Sought is a crystal among 13 crystals that contain barium whose mean nearest-neighbour distance is 2.08 Å (within 0.05 Å). Candidates are calculated one after the other with PBE, using CP2K.

Known values of mean atomic mass for all candidates are given in the following table.

| candidate | structure | mean atomic mass (u) |
|---|---|---|
| BaCaFe2O6 | P4/mmm | 39 |
| KBa4Bi3O | I4/mcm | 137 |
| Ba6SiGeO10 | I-42m | 60 |
| BaSe | rock salt | 108 |
| KBa4Sb3O | I4/mcm | 108 |
| BaCa2P2 | Cmc2_1 | 56 |
| BaIF | P4/nmm | 94 |
| BaCdBiF | P4/nmm | 119 |
| BaSr3Pb4 | Cm | 154 |
| BaLi2MgAsPO8 | P3 | 29 |
| BaCaHf2O6 | P4/mmm | 63 |
| Ba2TaBiO6 | Fm-3m | 76 |
| BaSc2HfO6 | R32 | 50 |

Previous calculations on crystals that contain barium mostly show a larger mean nearest-neighbour distance for those with a higher mean atomic mass. The search was guided accordingly.

First, KBa4Bi3O is tried, giving 2.97 Å. Too high a value is found, so the search moves to a lower mean atomic mass. For Ba2TaBiO6, with 76 u, 2.25 Å is obtained. Fitting a straight line to the last two results gives a mean atomic mass of about 62 u. So BaCaHf2O6 is next, at 63 u. Its result is 2.22 Å. The value lies above the target, and a candidate with a lower mean atomic mass is taken: BaSc2HfO6 (50 u), which gives 2.06 Å. This crystal is therefore the one that was sought, and the search ends after four runs.